At which biaxial strain in the (10-10) plane does the minimum optical phonon frequency of Ag5Sn (R32) come to 44.7 cm⁻¹, within 1.0 cm⁻¹? We answer this with r2SCAN runs in the unnamed plane-wave code. The only settings we can calculate are 0, +1.2, +2.4 and +3.6 %.

At 0 % the calculation returns 64.9 cm⁻¹. The value from the first run, at an end of the range, is too high. The search therefore continues on the remaining side with +2.4 %, and the result is 50.1 cm⁻¹. Drawing a straight line through the last two points puts the target near +3.3 %. At +3.6 %, the nearest option, we obtain 44.5 cm⁻¹. This meets the target of 44.7 cm⁻¹, so no further runs are needed.

The following table collects the runs above in chronological order.

| strain (%) | min. optical phonon at Γ (cm⁻¹) |
|---|---|
| 0 | 64.9 |
| 2.4 | 50.1 |
| 3.6 | 44.5 |